Using r2SCAN in GPAW, we calculate the elastic constant C44 of 11 crystals that contain lanthanum one at a time until one comes to 45 GPa, within 2 GPa. The following table collects the formation energy of the candidates, as found in earlier calculations.

```
candidate,formation energy (eV/atom)
LaAg (CsCl type),-0.269
LaMg (CsCl type),-0.128
LaTlSe2 (R-3m),-1.661
LaTe (rock salt),-1.835
LaPt2 (cubic Laves),-1.145
LaBi (rock salt),-1.319
LaTlS2 (R-3m),-1.763
LaAl2 (cubic Laves),-0.548
LaIn (CsCl type),-0.653
LaAlGe (I4_1md),-0.801
LaSe (rock salt),-2.257
```

Earlier results for crystals that contain lanthanum show that those with a higher formation energy mostly have a higher elastic constant C44. This guides the choice of the next candidate. The first candidate is LaIn, with an elastic constant C44 of 40 GPa. Since this falls short, we choose a candidate with a higher formation energy, namely LaAl2 (-0.548 eV/atom). Its result is 44 GPa. This is the crystal we were looking for, and the search ends here.